The task is to find the pressure at which the density of SiGe4C3 (Pmm2) reaches 4.219 g/cm³, within 0.040 g/cm³. Calculations with r2SCAN+rVV10 in VASP 6.6.1 answer this. Calculations are available only at 0, 2, 4 and 8 GPa.

Run 1 is at 8 GPa and gives 5.073 g/cm³. A result that is too high calls for a change of setting. The change is chosen because pressure raises the density. 2 GPa is taken next. It yields 4.500 g/cm³. By a straight line through the last two results, the target lies at about -0.9 GPa. Of the available settings, 0 GPa is nearest. It yields 4.229 g/cm³. The target of 4.219 g/cm³ is reached within the tolerance. The search ends after three runs.